# Screening crystals of space group Fddd for a target density of states near the Fermi level

Using GPAW with PBE, we calculate the density of states near the Fermi level of 10 crystals of space group Fddd, one at a time, until one reaches 0.341 states/eV per atom within 0.020 states/eV per atom. Earlier calculations give the volume per atom of each candidate, listed below.

| candidate | volume per atom (Å³) |
|---|---|
| NbSi2 | 14.8 |
| TiGe2 | 16.1 |
| HfSi2 | 16.3 |
| ZrGa2 | 18.7 |
| TiSi2 | 14.2 |
| TiAl2 | 16.7 |
| ZrSn2 | 23.0 |
| ZrSb2 | 23.3 |
| ZrAl2 | 19.0 |
| ZrSi2 | 16.6 |

Earlier results for crystals of space group Fddd show that those with a larger volume per atom mostly have a higher density of states near the Fermi level, which guides our choice among them. The first candidate is TiAl2, with a density of states near the Fermi level of 1.210 states/eV per atom. The result is above the target. Next is NbSi2, with a smaller volume per atom of 14.8 Å³, giving 0.331 states/eV per atom. This crystal fits the search, and no further candidates need to be checked.